Here we search for the biaxial strain in the (0001) plane that gives Si3Ge (R3m) a maximum zone-centre phonon frequency without LO shift of 507.06 cm⁻¹, to within 2.00 cm⁻¹. The calculations are done with PBEsol, using GPAW. Only the following settings are open to us for calculations: -2.4, -1.2, 0, +1.2 and +2.4 %. Any answer must come from one of these.

To start, we run the calculation at +1.2 %. It gives 478.17 cm⁻¹.
This is too low. From one run alone we cannot tell which way to move, so a second run is made at -1.2 %. It gives 502.61 cm⁻¹.
We moved in the right direction, but not far enough. So we go on to -2.4 % and get 513.73 cm⁻¹.
The search ends without a matching setting. The target of 507.06 cm⁻¹ lies between the results for -2.4 % and -1.2 %, which are neighbouring settings, but neither result is within the tolerance. The closer of the two is -1.2 %, with 502.61 cm⁻¹. A straight line between the two results would reach the target at about -1.7 %.